The question is which pressure brings the volume per atom of MgO (rock salt) to 9.328 Å³, within 0.020 Å³. It is answered with PBEsol in SIESTA. Values are available at 0, 1.5, 3 and 6 GPa. Other settings have no entries.

At 0 GPa, the first run gives 9.493 Å³. The value so far is too high. Since pressure lowers the volume per atom, the next run uses 1.5 GPa. It gives 9.403 Å³. Drawing a straight line through the last two results puts the target near 2.8 GPa. The closest setting we can use is 3 GPa. The result is 9.320 Å³. The result is within the tolerance, so no further run is needed.